This page tracks a search through 12 crystals of two elements for a minimum direct gap of 3.56 eV within 0.20 eV, with each candidate calculated separately in Quantum ESPRESSO 7.5 at the PW91 level. Before these calculations, all structures were relaxed with PBE.

The following table lists the mean atomic mass of all candidates, which is already available.

| candidate | structure | mean atomic mass (u) |
|---|---|---|
| MgCl2 | rutile | 31.74 |
| SiO2 | P4_12_12 | 20.03 |
| ZnS | P6_3mc | 48.72 |
| ZnS | R3m | 48.72 |
| GeO2 | rutile | 34.88 |
| GeO2 | Pbcn | 34.88 |
| HfSe2 | P4_2/nmc | 112.14 |
| Al4C3 | R-3m | 20.57 |
| ZrO2 | P4_2/mnm | 41.07 |
| Rh2S3 | R-3c | 60.40 |
| ZrO2 | P2_1/c | 41.07 |
| CaCl2 | rutile | 36.99 |

Earlier results for crystals of two elements show that those with a higher mean atomic mass mostly have a smaller minimum direct gap, and this guides which candidate to try next.

The search begins with SiO2, at 5.59 eV. Because the result is too high, we choose ZnS (P6_3mc) next, whose mean atomic mass of 48.72 u is higher. Its value is 2.00 eV. Drawing a straight line through the two latest results suggests a mean atomic mass of roughly 36.25 u. The closest remaining crystal is CaCl2, at 36.99 u, which yields 5.32 eV. The target lies below this value. The next crystal should have a higher mean atomic mass, and ZrO2 (P4_2/mnm), at 41.07 u, is chosen. Its result is 3.57 eV. With this result the search is complete, as this crystal is the one we set out to find.